We search 14 crystals of three elements for a minimum direct gap of 1.943 eV, with a tolerance of 0.200 eV, calculating one candidate at a time with HISS in the unnamed code. We already know the mean atomic mass of all the candidates. The values are listed below.

| candidate | mean atomic mass (u) |
|---|---|
| BaTiO3 (cubic perovskite) | 46.64 |
| ScIn3C3 (P6_3/mmc) | 60.78 |
| TiSiC2 (P-4m2) | 24.99 |
| GaIn6As7 (R3) | 91.65 |
| MgCdGe (half-Heusler) | 69.78 |
| BaTiO3 (R3m) | 46.64 |
| YIn3C3 (P6_3/mmc) | 67.06 |
| BaTiO3 (P4mm) | 46.64 |
| AlIn6Sb7 (R3) | 112.02 |
| LuIn3C3 (P6_3/mmc) | 79.35 |
| GaIn6P7 (R3) | 69.68 |
| In6BSb7 (R3) | 110.86 |
| GaIn6Sb7 (R3) | 115.07 |
| BaTiS3 (P4mm) | 56.28 |

Earlier results for crystals of three elements show that those with a higher mean atomic mass mostly have a smaller minimum direct gap, and we use this to guide the choice.

1. For In6BSb7, the first candidate, the calculated minimum direct gap is 0.909 eV.
2. This is too low, so the next candidate should have a lower mean atomic mass: GaIn6As7, with 91.65 u. It gives 0.919 eV.
3. To bring the value up, we pick a crystal with a lower mean atomic mass: GaIn6P7, at 69.68 u. This gives 2.045 eV.

That matches the target of 1.943 eV within the tolerance, and the search is complete after three runs.